Calculations with PET-OMAD-S in UPET are used to find the pressure that gives RbI (rock salt) a volume per atom of 43.59 Å³, with a tolerance of 0.50 Å³. Runs are available at 0, 1.5, 3 and 4.5 GPa and at no intermediate or further settings.

At 0 GPa, the first calculation gives 48.52 Å³. The result so far is too high. Since pressure lowers the volume per atom, the next run used 3 GPa, which gave 40.64 Å³. A linear estimate based on the last two runs gives 1.9 GPa. This is rounded to the nearest available setting, 1.5 GPa, which gives 43.56 Å³. The result is within the tolerance, which ends the search. In total, three runs were needed.

All runs described above are summarised in the following table in chronological order.

```
pressure (GPa),volume per atom (Å³)
0,48.52
3,40.64
1.5,43.56
```